At which strain along [0001] under uniaxial stress does the volume per atom of NaLiNb2O6 (R3) reach 11.948 Å³, within 0.007 Å³? We answer this with calculations using MACE-MPA-0 in MACE. Runs are available at -2.4, -1.6, -0.8 and 0 % and at no other settings.

A first calculation at 0 % yields 11.991 Å³. A value that is too high can be corrected with some basic physics: stretching a crystal usually gives it more volume. So we move to -1.6 %. This gives 11.896 Å³.

A straight line through the last two runs reaches the target at about -0.72 %. The nearest available setting is -0.8 %, which gives 11.944 Å³. We are now close enough to the target of 11.948 Å³, and the search is complete after three runs.

It helps to collect all the runs in one place, so the table below gives them in the order they were made.

| strain (%) | volume per atom (Å³) |
|---|---|
| 0 | 11.991 |
| -1.6 | 11.896 |
| -0.8 | 11.944 |